Among 8 nickel-doped crystals that contain iridium, we look for one with a change in volume per atom of −1.02 %, to within 0.02 %. Calculations use r2SCAN in VASP, one candidate per run. For each candidate, the distance to the site's neighbours from earlier calculations is listed here.

| candidate | crystal structure | defect | mean distance to neighbours (Å) |
|---|---|---|---|
| YIr2 | cubic Laves | Ni-doped, cell of 24 atoms | 2.61 |
| IrRu | R-3m | Ni-doped, cell of 32 atoms | 2.69 |
| AlIr | CsCl type | Ni-doped, cell of 32 atoms | 2.54 |
| Co3IrSi4 | R3 | Ni-doped, cell of 32 atoms | 2.53 |
| Al4RhIr | P4/mmm | Ni-doped, cell of 24 atoms | 2.55 |
| IrSi | P2_13 | Ni-doped, cell of 32 atoms | 2.70 |
| ZrIr2MoSi2 | Pmn2_1 | Ni-doped, cell of 24 atoms | 2.41 |
| SrIr2 | cubic Laves | Ni-doped, cell of 24 atoms | 2.71 |

Earlier results for nickel-doped crystals that contain iridium show that those with a larger distance to the site's neighbours mostly have a larger change in volume per atom. We use this to guide the choice.

1. For Ni-doped IrRu, the first crystal calculated, the change in volume per atom is −0.52 %.
2. The value is above the target. A smaller distance to the site's neighbours is therefore sought, and Ni-doped Co3IrSi4 (2.53 Å) is calculated next, giving −1.46 %.
3. Following a straight line through the last two points, we look for a distance to the site's neighbours near 2.60 Å. That leads to Ni-doped YIr2 (2.61 Å), with a result of −1.01 %.

The value is within the tolerance, so the search ends with this crystal after three runs.